### Locating the strain along [110] under uniaxial stress at which SiO2 (rutile) reaches a target density

Calculations with MACE-MPA-0 in MACE 0.3.16 determine the strain along [110] under uniaxial stress at which SiO2 (rutile) has a density of 4.129 g/cm³, to within 0.006 g/cm³. The available settings are limited to -3.6, -2.4, -1.2 and 0 %.

The search begins at 0 %, with a result of 4.095 g/cm³. Stretching a crystal usually lowers its density. With the value too low, the next run uses -2.4 % and gives 4.171 g/cm³. By a linear estimate the target lies at about -1.1 %. The next run is at the nearest available setting, -1.2 %: 4.133 g/cm³. The target was 4.129 g/cm³. This result is within tolerance, and the search stops here.